## Finding the biaxial strain in the (001) plane that gives ZnSnP2 (I-42d) its wanted volume per atom

The task: find the biaxial strain in the (001) plane that gives ZnSnP2 (I-42d) a volume per atom of 22.998 Å³, within 0.050 Å³. We use HSE06 in VASP. The available runs use -2, -1, 0, +1 and +2 %, and nothing lies in between.

Starting at 0 %, we find 22.747 Å³.

The current result is too low. Since stretching a crystal usually gives it more volume, the next run moves to +1 %, which gives 22.985 Å³. The search ends here, since the result matches 22.998 Å³ within the tolerance.